### Which of the crystals that contain indium has the Fermi velocity we are after?

This example shows how to search 11 crystals that contain indium for a Fermi velocity of 11.4 ×10⁵ m/s, to within 0.3 ×10⁵ m/s, by calculating the Fermi velocity of one candidate at a time with rev-vdW-DF2 in VASP. Here is the mean nearest-neighbour distance of each candidate, as found in earlier calculations.

| candidate | structure | mean nearest-neighbour distance (Å) |
|---|---|---|
| InNiAu2 | Pmmm | 2.86 |
| TaInPI | P3m1 | 2.62 |
| InFePI | P4mm | 2.57 |
| In2CuAg | P4mm | 2.81 |
| InSe | I4/mmm | 2.68 |
| AlInPI | P4mm | 2.80 |
| InBP2 | P-6m2 | 2.24 |
| InCu2Au | P4/mmm | 2.75 |
| InAgAu2 | Pmm2 | 2.90 |
| InBSbP | R3m | 2.25 |
| InCuAu2 | Pmmm | 2.87 |

In earlier results for crystals that contain indium, the mean nearest-neighbour distance and the Fermi velocity mostly rise together, with a larger mean nearest-neighbour distance going with a higher Fermi velocity. This tells us which candidate to pick.

The first candidate is AlInPI. Its Fermi velocity comes out as 5.8 ×10⁵ m/s. That is too low, so we pick a crystal with a larger mean nearest-neighbour distance: InAgAu2, whose mean nearest-neighbour distance is 2.90 Å. It gives 11.9 ×10⁵ m/s. Using a linear estimate from the last two results, the target should lie at a mean nearest-neighbour distance of about 2.89 Å. The nearest candidate left is InCuAu2, at 2.87 Å, which gives 11.3 ×10⁵ m/s. This is close enough, so this crystal is our answer after three runs.